The share of Mo replaced by Cr required for the elastic constant C13 of TiMoN2 (P-6) to reach 130.17 GPa, within a tolerance of 3.00 GPa, is located by a series of PET-OMat-S runs in UPET 0.3.1. The accessible settings were limited to 0, 33.3, 66.7 and 100 %, and no intermediate values were considered.

An initial run at 66.7 % yields 115.74 GPa. This falls short of the target, and with only one run available the direction of change is unknown. A run at 33.3 % gives 131.33 GPa. The result falls within the tolerance, and the search was terminated at this point.